Which of 9 crystals of space group P-6 has an effective electron mass of 0.329 mₑ, within 0.010 mₑ? We calculate the effective electron mass for one candidate at a time, with r2SCAN in VASP.

Past calculations have worked out the minimum direct gap for each of these crystals. The table below collects them.

\begin{tabular}{lr}
\hline
candidate & minimum direct gap (eV) \\
\hline
Hf3Ge3N8 & 2.04 \\
Zr3Ge3N8 & 1.92 \\
LaYH6O6 & 4.28 \\
Si3Sn3N8 & 1.92 \\
Zr3Si3N8 & 2.56 \\
Hf3Si3N8 & 2.83 \\
Ge3Sn3N8 & 1.16 \\
BaSr2Cl6 & 5.13 \\
Si3Ge3N8 & 3.76 \\
\hline
\end{tabular}

Earlier results give a useful hint, at least for crystals of space group P-6. The minimum direct gaps and effective electron masses mostly move together. So a candidate with a larger minimum direct gap likely has a larger effective electron mass.

Si3Ge3N8 comes first. It gives 0.363 mₑ. To bring the value down, we need a smaller minimum direct gap. Zr3Si3N8 has 2.56 eV and gives 0.484 mₑ. Zr3Si3N8 breaks the rule of thumb. Its result is further from the target. Other things besides the minimum direct gap matter. The search continues. To bring the value down, we need a smaller minimum direct gap. Ge3Sn3N8 has 1.16 eV and gives 0.175 mₑ. The result is below the target. We turn to a crystal with a larger minimum direct gap: Hf3Ge3N8, at 2.04 eV. Its result is 0.330 mₑ. The result is within the tolerance of the target value. This crystal is the answer.